Biaxial strain in the (001) plane as a route to a target strain normal to the plane in ZrN (rock salt)

For ZrN (rock salt), the aim is a strain normal to the plane of -1.12 %, within 0.10 %, and the biaxial strain in the (001) plane needed for it is sought through calculations with PBEsol in the unnamed code. Runs could be performed at -3, -1.5, +1.5 and +3 % and at no other settings.

The first run, at -3 %, gives 1.22 %. Here the value was too high, and a crystal that is stretched in a plane usually gets thinner across it. The next setting chosen on that basis was +1.5 %, giving -0.53 %. Drawing a straight line through the last two results puts the target near +3.0 %, so the next run is at +3 %, the closest setting available. It gives -1.09 %. The result falls within the tolerance, which concluded the search.